Tuning the density of V2O5 (I4/mmm) by pressure

The density of V2O5 (I4/mmm) should come to 2.986 g/cm³, within 0.020 g/cm³. I search over the pressure, with PBEsol in VASP. Runs are possible at 0, 4, 8, 12 and 16 GPa only.

At 0 GPa the result is 2.836 g/cm³. Current result: too low. Because pressure raises the density, the next setting is 8 GPa. It gives 2.995 g/cm³. This is within tolerance: 2.995 g/cm³ at 8 GPa, after two runs. By interpolation, I estimate 2.986 g/cm³ at about 7.55 GPa.